We now ask which of 11 crystals that contain titanium has a Debye temperature of 465 K, within 20 K, calculating the Debye temperature for one candidate at a time with optB88-vdW in SIESTA.

Each candidate's volume per atom is already available from earlier calculations, and the table below sets these values out.

<table>
<tr><th>candidate</th><th>structure</th><th>volume per atom (Å³)</th></tr>
<tr><td>TiCo2Sn</td><td>Heusler</td><td>14.10</td></tr>
<tr><td>TiN</td><td>rock salt</td><td>9.63</td></tr>
<tr><td>TiPt3</td><td>Cu3Au type</td><td>15.44</td></tr>
<tr><td>TiMnCo2</td><td>Heusler</td><td>12.37</td></tr>
<tr><td>ZrTiN2</td><td>P4/mmm</td><td>11.07</td></tr>
<tr><td>TiZnNi2</td><td>Pmmm</td><td>12.60</td></tr>
<tr><td>TiZn3</td><td>Cu3Au type</td><td>14.83</td></tr>
<tr><td>TiTaN2</td><td>Imm2</td><td>10.43</td></tr>
<tr><td>TiPd3</td><td>Cu3Au type</td><td>15.08</td></tr>
<tr><td>TiO2</td><td>P4_2/mnm</td><td>10.61</td></tr>
<tr><td>Ba2TiPbO6</td><td>Fm-3m</td><td>14.69</td></tr>
</table>

Among crystals that contain titanium, a larger volume per atom has mostly gone together with a lower Debye temperature in earlier results. We use this trend to decide which candidate to try next. The search opens with TiTaN2, whose calculated Debye temperature is 657 K. Since the result is too high, TiMnCo2 comes next. Its volume per atom of 12.37 Å³ is larger. The calculation gives 457 K. This crystal thus meets the target of 465 K within the tolerance, and the search is complete after two runs.